The question is at which biaxial strain in the (001) plane the strain normal to the plane of Cu4Au3 (Imm2) reaches -1.56 %, within 0.30 %. Calculations with PET-OMAD-S in UPET 0.3.1 answer it. Only the settings -2, -1, +1 and +2 % are available for runs.

A first calculation at +2 % yields -2.78 %. It is known that a crystal that is stretched in a plane usually gets thinner across it. The value reached so far is too low. The next run therefore uses -1 %. Its result is 1.58 %. A straight line through the two latest points reaches the target at roughly +1.2 %. The setting +1 % comes closest. The run there gives -1.43 %. The tolerance is met. The search is complete after three runs.